For BaSrZr2O6 (Amm2), we look for the biaxial strain in the (100) plane at which the density comes to 5.484 g/cm³, allowing 0.009 g/cm³ either way. We use PBE in VASP for each calculation. The available settings are 0, +0.8, +1.6 and +2.4 %, and runs can only be done at these values.

Our first run is at 0 %. It gives 5.615 g/cm³. Our result is too high, so we need to move the setting. We know that stretching a crystal usually lowers its density. That points us to +0.8 %, which gives 5.550 g/cm³. With a straight line through the two latest results, we expect the target near +1.61 %. The nearest setting we have is +1.6 %, and there we get 5.487 g/cm³. The run at +1.6 % gives 5.487 g/cm³, which meets the target. We can stop here, after three runs.